## Films with (001) faces screened for a target electron affinity

Which of 9 films with (001) faces has an electron affinity of 3.6 eV, within 0.1 eV? To answer this, the electron affinity is calculated with LDA in VASP for one candidate after another. Previous calculations provide the band gap for all candidates, summarised here.

| candidate | crystal structure | film | band gap (eV) |
|---|---|---|---|
| CdS(001) | rock salt | 10.8 Å | 0.179 |
| PdPtSe2S2(001) | P2_1/c | 5.6 Å | 0.817 |
| TiO2(001) | I4_1/amd | 11.8 Å | 1.345 |
| PdAs2(001) | Pa-3 | 6.0 Å | 0.149 |
| Si5Se2O8(001) | – | 9 Å, Se at the surface | 2.187 |
| Ti3O5(001) | Cmcm | 4.9 Å | 0.698 |
| SrS(001) | – | 9 Å, Sr at the surface | 2.245 |
| InAuCl2(001) | – | 9 Å, Au at the surface | 2.474 |
| RbF(001) | rock salt | 16.4 Å | 5.187 |

Among films with (001) faces, a larger band gap has mostly gone together with a smaller electron affinity in earlier results, and the search uses this to choose the next candidate.

The search begins with Si5Se2O8(001). Its electron affinity is 4.5 eV. Since the value is too high, the next choice is InAuCl2(001), with a larger band gap of 2.474 eV. The result is 4.1 eV. That is too high. A candidate with a larger band gap is needed, so RbF(001) (5.187 eV) comes next and gives 0.9 eV. After three runs, the search ends without a match. The results so far, together with the rule that guided the search, place the wanted crystal at a band gap between 2.474 eV and 5.187 eV. None of the remaining candidates falls in that range. The closest result was that of InAuCl2(001), at 4.1 eV.